The task is to find the pressure for which the lattice parameter c of OsO2 (rutile) equals 3.122 Å, allowing 0.001 Å. Runs are done with LDA in GPAW. We are restricted to 0, 5, 10 and 15 GPa. Any other setting cannot be run.

Run 1, at 0 GPa, gives 3.143 Å.

10 GPa next, because the value is too high and pressure usually shortens the lattice parameters. Result: 3.128 Å.

Drawing a straight line through the last two points puts the target near 14.0 GPa. The closest setting on offer is 15 GPa. Result: 3.122 Å.

This is close enough to 3.122 Å, so the search ends here, after three runs.